The goal here is to find the strain along [001] under uniaxial stress at which B3BiO6 (C2) has a density of 4.83 g/cm³, within 0.01 g/cm³. We answer this with PBEsol, using VASP. You may choose only among -2.4, -1.6, -0.8 and 0 %, since no other settings can be run.

The first run, at −0.8 %, gives 4.88 g/cm³.
To correct a value that is too high, we use the fact that stretching a crystal usually lowers its density. This leads to 0 %, and the run gives 4.83 g/cm³.
Since this is close enough to 4.83 g/cm³, the search is complete.